Problem: at which number of layers does the density of states near the Fermi level of Ni2TeSe (R3m) reach 0.764 states/eV per atom, within 0.004 states/eV per atom? We answer this with optB88-vdW calculations in SIESTA 5.4.2. Before these calculations, all structures were relaxed with a different method, PBE+D3(BJ). Calculations are available only at the following settings: 1, 2, 3 and 4 layers.

The first run, at 4 layers, gives 0.755 states/eV per atom.

Here the first result is too low, and it came from an extreme setting. That leaves settings on one side only. Taking 2 layers next, we obtain 0.821 states/eV per atom.

The results at 2 layers and 4 layers bracket the target. At 3 layers, in between, we obtain 0.765 states/eV per atom.

That value lies close enough to the target of 0.764 states/eV per atom, and the search stops after three runs.